# Searching crystals of four elements for a wanted effective electron mass

Task: among 8 crystals of four elements, find one with an effective electron mass of 0.595 mₑ, within 0.040 mₑ. Each candidate is calculated separately with vdW-DF-C09 in SIESTA. Before these calculations, the structures had been relaxed with another method, r2SCAN.

The table below lists the band gap of every candidate, taken from earlier calculations.

| candidate | structure | band gap (eV) |
|---|---|---|
| BaCaSn2O6 | P4/mmm | 0.9 |
| Y2Sc3InN6 | C2/m | 0.5 |
| Al3Ga3In2As8 | C2 | 0.5 |
| LiMoBiO6 | Imma | 1.3 |
| LiWBiO6 | Imma | 1.3 |
| Ba2HfTiO6 | P4/mmm | 2.3 |
| ScTaSn2O6 | Fm-3m | 1.8 |
| CaZrAl2O6 | R32 | 3.7 |

The choice is guided by earlier results for crystals of four elements, where a larger effective electron mass is mostly found together with a larger band gap. As a first candidate, BaCaSn2O6 gives 0.169 mₑ. Since the result is too low, we pick a crystal with a larger band gap, namely ScTaSn2O6 (1.8 eV), and get 0.251 mₑ. Too low. A larger band gap is needed, so Ba2HfTiO6 (2.3 eV) is next, giving 0.619 mₑ. The search among the candidates therefore ends with this crystal, whose result lies within the tolerance.